This section searches 11 crystals with the zinc-blende structure for a mean nearest-neighbour distance of 1.97 Å ± 0.03 Å. Calculations use optB88-vdW in CP2K 2026.2, one candidate at a time. The following table lists the known mean atomic mass of each candidate.

| candidate | mean atomic mass (u) |
|---|---|
| TaGe | 127 |
| ZnSe | 72 |
| CdTe | 120 |
| SiC | 20 |
| SnC | 65 |
| InN | 64 |
| BP | 21 |
| TaC | 96 |
| TiN | 31 |
| GeSn | 96 |
| ZrN | 53 |

In earlier results for crystals with the zinc-blende structure, mean atomic mass and mean nearest-neighbour distance mostly rise together: a higher mean atomic mass means a larger mean nearest-neighbour distance. This informs which candidate is tried. The search starts with SnC, which gives 2.22 Å. The result exceeds the target. The next choice, TiN, has a lower mean atomic mass of 31 u and gives 1.99 Å. Search complete: this crystal meets 1.97 Å.